### Volume per atom of HfNb3O8 (Immm) as a function of biaxial strain in the (010) plane

At which biaxial strain in the (010) plane does the volume per atom of HfNb3O8 (Immm) reach 12.17 Å³, within 0.03 Å³? We answer this with r2SCAN calculations in VASP. The calculations can be run at 0, +1.2, +2.4 and +3.6 % and at no other settings.

Starting at +2.4 %, the result is 12.41 Å³.

So far the result is too high. It is known that stretching a crystal usually gives it more volume, so 0 % is the next setting to try. It gives 11.98 Å³.

A straight line through the two latest runs hits the target near +1.1 %, so the next run is at +1.2 %. It gives 12.19 Å³.

The result lies within the tolerance, and the search ends after three runs.